Search over share of Se replaced by As for a target distance to the site's neighbours of VTl3Se4 (I-43m)

The aim was to find the share of Se replaced by As at which the distance to the site's neighbours of VTl3Se4 (I-43m) reached 2.3646 Å, within 0.0030 Å. This was determined by calculations with PBEsol in VASP. Runs were possible only at the following settings: 0, 6.25, 12.5 and 25 %.

A first calculation was carried out at 12.5 % and gave 2.3701 Å. This was higher than the target. A single result did not show in which direction to move, so the calculation was repeated at 0 %, which gave 2.2762 Å. Since the target fell between the values at 0 % and 12.5 %, an intermediate setting, 6.25 %, was chosen next. The result was 2.3626 Å. The value was within the tolerance, so the search concluded after three runs.

All runs from the preceding account are collected in the table below, in chronological order.

```
share replaced (%)  mean distance to neighbours (Å)
12.5                                         2.3701
0                                            2.2762
6.25                                         2.3626
```